To find a crystal among 12 crystals that contain hafnium with a density of 9.643 g/cm³ (within 0.300 g/cm³), candidates were calculated one after another at the r2SCAN level using VASP 6.6.1.

The mean atomic mass of each candidate, which was already known, is listed in the following table.

| candidate | structure | mean atomic mass (u) |
|---|---|---|
| HfSnCO | R3m | 81.30 |
| Sr2HfSnO6 | P4/mbm | 56.84 |
| HfPdGe | half-Heusler | 119.18 |
| HfNi | Cmcm | 118.59 |
| HfTaSi3Ge | Cm | 86.05 |
| HfTi2SiO8 | C2/m | 35.86 |
| Sr3HfSn2S9 | Cmmm | 64.49 |
| HfSi3O8 | P2/m | 32.56 |
| HfPtP2Cl2 | P2/m | 84.40 |
| Hf4BC3 | Pm-3m | 95.10 |
| Zr2HfNbSi4 | Pm | 70.77 |
| ZrHfS4 | Pmmn | 66.33 |

Since earlier results for crystals that contain hafnium show that a higher mean atomic mass mostly goes with a higher density, the candidates are chosen with this in mind. The search starts with Zr2HfNbSi4, which yields a density of 6.982 g/cm³. With the result below the target, we turned to Hf4BC3, whose mean atomic mass of 95.10 u is higher, and found 12.360 g/cm³. On a linear estimate from the two most recent results, the target corresponds to a mean atomic mass near 82.81 u. The closest remaining candidate is HfSnCO, at 81.30 u. Its result is 7.933 g/cm³. On a linear estimate, the target should be met at a mean atomic mass near 86.63 u. HfTaSi3Ge, with a mean atomic mass of 86.05 u, is the nearest of the remaining crystals and gives 8.981 g/cm³. The search therefore concludes without finding a suitable crystal. According to the guiding rule and the values obtained so far, the mean atomic mass of the wanted crystal should lie between 86.05 u and 95.10 u, but every untried candidate lies outside this window. The nearest value, 8.981 g/cm³, was found for HfTaSi3Ge.